The task: find among 11 crystals of space group P-3m1 one whose longitudinal speed of sound is 6.6 km/s, within 0.1 km/s. I worked through the candidates one at a time with PET-OMAD-S in UPET. The table gives the mean atomic mass of each candidate, which I knew beforehand:

```
candidate  mean atomic mass (u)
CaMg2Sb2                   66.4
BaMg2Sb2                   85.9
ZrTaC2                     74.0
Y3AgIr2                   126.5
In3Pd2                    111.5
Sn3TeSe2                  106.9
Ti3CN2                     30.6
Al2Ru3Si                   64.2
Li2MgAg3                   60.3
SrMg2Sb2                   76.0
GaIn2Te3                  113.7
```

In earlier results for crystals of space group P-3m1, a higher mean atomic mass is mostly paired with a lower longitudinal speed of sound. I used that pattern to decide which candidate to try. First up is GaIn2Te3, with a longitudinal speed of sound of 3.2 km/s. That is too low, so next comes a crystal with a lower mean atomic mass: Al2Ru3Si, with 64.2 u. It gives 6.6 km/s. That value is what I was looking for, so the search ends with this crystal.